# Pressure as a control on the lattice parameter a of Sb2TeSe2 (R-3m)

Which pressure gives Sb2TeSe2 (R-3m) a lattice parameter a of 4.0596 Å, within 0.0020 Å? We answer this with PBEsol+D3(BJ) calculations in SIESTA. Runs are available at 0, 0.5, 1 and 2 GPa and at no other setting, so the answer must be one of these.

We begin at 0 GPa, which gives 4.0998 Å. The value so far is too high. Since pressure usually shortens the lattice parameters, we move to 1 GPa, which gives 4.0782 Å. The last two runs, joined by a straight line, put the target at about 1.86 GPa. We take 2 GPa as the nearest setting and find 4.0587 Å. We are now within the tolerance, so no further run is needed. The search takes three runs in total.